Among 12 crystals of space group Pmm2 that contain carbon, we look for one with a bulk modulus of 101.8 GPa ± 10.0 GPa. Candidates are calculated one by one with PBEsol in VASP. From earlier calculations, the candidates have the following volumes per atom:

\begin{tabular}{lr}
\hline
candidate & volume per atom (Å³) \\
\hline
TaWCN & 10.5 \\
TaNbC2 & 11.3 \\
Ta2NbVC4 & 10.5 \\
GeSn2C & 21.1 \\
Si3SnC4 & 11.6 \\
Ta2WMoC4 & 10.8 \\
BPC2 & 8.2 \\
BAsC2 & 9.2 \\
Si3PbC4 & 11.9 \\
TiWC2 & 10.4 \\
VWC2 & 9.7 \\
Si7C & 17.2 \\
\hline
\end{tabular}

Among crystals of space group Pmm2 that contain carbon, a larger volume per atom has mostly gone with a lower bulk modulus in earlier results, and the search uses this.

We begin with Ta2WMoC4. Its bulk modulus comes out as 346.4 GPa. The last result is above the target, so GeSn2C follows, whose volume per atom of 21.1 Å³ is larger. It yields 72.9 GPa. The last result is below the target, so Si7C follows, whose volume per atom of 17.2 Å³ is smaller. It yields 105.8 GPa. This crystal is the one that was looked for, so the search ends after three runs.